This search looks among 8 crystals of space group R3m for a band gap of 1.742 eV, within 0.200 eV, calculating one candidate at a time with G0W0@r2SCAN in VASP 6.6.1. HSE06+D3 was used beforehand to relax the crystal structures.

The table lists the mean atomic mass of each candidate, which is already known.

```
candidate  mean atomic mass (u)
Bi2Te3                   160.15
AuCN                      74.33
AgCN                      44.63
CuCN                      29.85
GaSe                      74.35
In8SeS7                   76.37
CSO                       20.02
Mo4Se7S                   80.72
```

The choice is guided by earlier results for crystals of space group R3m: those with a higher mean atomic mass mostly have a smaller band gap.

The first candidate is Mo4Se7S, with a band gap of 1.300 eV. Too low. Next comes AuCN, whose mean atomic mass is lower at 74.33 u, and it gives 5.572 eV. Since the result is too high, In8SeS7 is chosen for its higher mean atomic mass (76.37 u). It gives 1.832 eV. The target of 1.742 eV is met by In8SeS7, with 1.832 eV, after three runs.